## Mean nearest-neighbour distance of Ge2TeS (Cm) and the biaxial strain in the (100) plane required for a given value

The task is to find the biaxial strain in the (100) plane at which Ge2TeS (Cm) has a mean nearest-neighbour distance of 2.5812 Å, to within 0.0005 Å. The answer is sought through LDA calculations in VASP 6.6.1. Calculations are available at the following settings only: 0, +0.5, +1 and +1.5 %.

The first calculation, at 0 %, yields 2.5770 Å. Given that stretching a crystal usually moves its atoms apart, a value that is too low points towards +0.5 %. The run at that setting gives 2.5811 Å. The result meets the target within the tolerance, and the search stops here, after two runs.